Setting the share of Ti replaced by Zr to reach a target density in Ti4Al3Ga (Pmmm)

Using r2SCAN in the unnamed plane-wave code, we searched for the share of Ti replaced by Zr at which Ti4Al3Ga (Pmmm) has a density of 4.760 g/cm³, within 0.060 g/cm³. Only 0, 25, 50, 75 and 100 % are available as settings for the runs.

The first run, at 50 %, gives 5.064 g/cm³. This is too high. To find the direction, we made a second run at 25 %, which gives 4.787 g/cm³. The search stops here, since the result matches 4.760 g/cm³ within the tolerance.